**Finding the biaxial strain in the (0001) plane at which WMoTeS3 (P3m1) reaches a target mean nearest-neighbour distance**

For WMoTeS3 (P3m1), we look for the biaxial strain in the (0001) plane that brings the mean nearest-neighbour distance to 2.454 Å, allowing a deviation of 0.001 Å, and we do so by running PBE+D3(BJ) calculations in VASP. Here the choice is limited: a run can be performed at -4.5, -3, -1.5 and 0 %, and at no other setting.

The first run, at -4.5 %, gives 2.437 Å. So far the result is too low. Physics tells us that stretching a crystal usually moves its atoms apart, and following that hint we move to -3 %, where the value comes out at 2.445 Å. If we draw a straight line through the last two results, it meets the target at roughly -1.3 %. We therefore run at -1.5 %, the closest setting available, and obtain 2.454 Å. This meets the target of 2.454 Å within the tolerance, which brings the search to an end.

The following table brings together the runs from the preceding discussion, arranged in the order in which they were done.

| strain (%) | mean nearest-neighbour distance (Å) |
|---|---|
| -4.5 | 2.437 |
| -3 | 2.445 |
| -1.5 | 2.454 |